**Biaxial strain in the (0001) plane as a control parameter for the in-plane stress of AlPO4 (P6_3mc)**

Calculations with PBE in VASP are used to find the biaxial strain in the (0001) plane at which the in-plane stress of AlPO4 (P6_3mc) is 4.823 GPa, within 0.500 GPa. Within the present scheme, calculations are possible exclusively at -2.4, -1.2, +1.2 and +2.4 %.

The search begins at -2.4 %, where the value is -5.123 GPa.
The current value is too low. It is known that more stretching needs more tensile stress. The search therefore moves to -1.2 %, which yields -2.556 GPa.
From a linear estimate based on the last two runs, the target lies at about +2.2 %. The next run is therefore made at +2.4 %, the nearest available setting, and gives 5.029 GPa.
The result is within the tolerance, so the search is complete after three runs.